Among 10 crystals that contain niobium, which has a formation energy of −1.2524 eV/atom, within 0.1000 eV/atom? To find out, we calculated the formation energy of one candidate at a time with LDA in Quantum ESPRESSO 7.5.

For all candidates, the mean atomic mass is already known. The values are given in the following table.

| candidate | structure | mean atomic mass (u) |
|---|---|---|
| NbS | NiAs type | 62.48 |
| TaNbMo2O8 | Cmm2 | 49.48 |
| Sr2TiNbO6 | P4/mmm | 41.20 |
| TiNb2Al9 | C2/m | 39.71 |
| K2Li8TaNbO10 | P1 | 25.80 |
| KLi4NbO5 | P-1 | 21.80 |
| ZrTaNb2W2 | Pmma | 137.61 |
| NbW5 | Cmmm | 168.68 |
| NbMo | CsCl type | 94.43 |
| ScNbO4 | P-4m2 | 33.64 |

The choice is guided by earlier results for crystals that contain niobium: those with a higher mean atomic mass mostly also have a higher formation energy.

Starting with KLi4NbO5, we obtain a formation energy of −2.5291 eV/atom. The value lies below the target. A crystal with a higher mean atomic mass is therefore next: NbS, whose mean atomic mass is 62.48 u. It gives −1.2365 eV/atom. With this result, the crystal is identified after two runs.